Calculations with LDA, performed in VASP, are used to determine the thickness of a film with (11-20) faces at which AlBN2 (P3m1) attains a band gap of 2.3 eV, within 0.1 eV. The structures used here had been relaxed previously with a separate method, PBEsol. The setting can take only the values 4.3, 5.7, 7.1 and 8.6 Å, and no others are available for calculation.

A first calculation at 8.6 Å gives a value of 2.7 eV.

At the limit of the range the value obtained was higher than required. The search therefore moves inward to 5.7 Å, for which the calculation gives 2.3 eV. As this is within the tolerance of the target value, no further runs were made. The search required two runs.